This page tracks a search for the share of As replaced by Sb that brings the transverse speed of sound of GaIn5As6 (Cm) to 1.48 km/s within 0.03 km/s, with each run done in SevenNet 0.13.0 at the SevenNet-l3i5+D3(BJ) level. Because runs can only be done at 0, 16.7, 50, 83.3 and 100 %, the question has to be settled at one of these settings.

The search begins at 50 %, where the value is 1.71 km/s.

That is above the target. To see which way the value moves, we also ran at 100 % and obtained 1.48 km/s. This meets the tolerance, and the search is finished.